### Adjusting the strain along [001] under uniaxial stress to give MgO (rock salt) a chosen minimum direct gap

The aim is a minimum direct gap of 4.40 eV for MgO (rock salt), within 0.01 eV, by changing the strain along [001] under uniaxial stress. Each setting was calculated with PBE+rVV10L, using VASP 6.6.1. One thing to be aware of is that the setting cannot be varied freely. Runs are possible at -1, 0, +1 and +2 % and at no other values.

At +1 %, the starting point, the result is 4.46 eV.

This is above the target. With only one point it is not clear in which direction to move, so I tried 0 % next, which gives 4.53 eV.

From the last two runs, a linear estimate gives about +1.9 %. Taking the nearest available setting, +2 %, the result is 4.39 eV.

That is within the tolerance, so the search stops here.